Task: among 12 crystals of space group P4/mmm that contain sulfur, find one with a mean nearest-neighbour distance of 3.139 Å ± 0.010 Å. Each candidate is calculated separately with TPSS in VASP 6.6.1. The mean atomic mass of each candidate is already known:

```
candidate   mean atomic mass (u)
PbSnS2                     97.51
Cd2SeS                     83.96
Ge2SeS                     64.07
Pb2SeS                    131.36
Mg2TeS                     52.07
Pb6TeSe2S3                135.41
CaYPS                      48.00
Sn2SeS                     87.11
Pb2TeS                    143.51
Ge2TeS                     76.23
Sn2TeS                     99.27
Cd2TeS                     96.12
```

The mean atomic mass serves as a guide here, since earlier results for crystals of space group P4/mmm that contain sulfur show that a higher mean atomic mass mostly comes with a larger mean nearest-neighbour distance.

The first candidate is Cd2TeS, with a mean nearest-neighbour distance of 2.908 Å.

The result is below the target. We move to a higher mean atomic mass and take Pb2TeS (143.51 u), which gives 3.144 Å.

It meets the target 3.139 Å, and the search ends with this crystal.